**The pressure needed for a set volume per atom of ZnSiN2 (R-3m)**

Search over pressure for ZnSiN2 (R-3m), target volume per atom 8.47 Å³ within 0.01 Å³, using PET-OMat-S+D3(BJ) in UPET 0.3.1. The settings are limited to 0, 2, 4, 6 and 8 GPa.

First run at 0 GPa: 8.56 Å³. Value too high. Because pressure lowers the volume per atom, the search moves to 2 GPa. Result: 8.49 Å³.

Still short of the target. Continuing to 4 GPa gives 8.43 Å³. No match. The target of 8.47 Å³ sits between the results for the adjacent settings 2 GPa and 4 GPa, both outside tolerance. 2 GPa is closest with 8.49 Å³. A straight line between the two results meets the target at roughly 2.7 GPa.